Sought: the share of Si replaced by Sn that brings the Young's modulus of SiGe (wurtzite) to 87 GPa, within 2 GPa. Each run uses GFN1-xTB in tblite 0.8.0. Runs are restricted to 0, 33.3, 66.7 and 83.3 %, and the search is confined to these settings.

A first run at 83.3 % yields 68 GPa.

The search began at the limit of the available settings, and the result there was too low. With only one direction left open, the next run took 33.3 % and returned 88 GPa.

This is within the tolerance. The search is complete after two runs.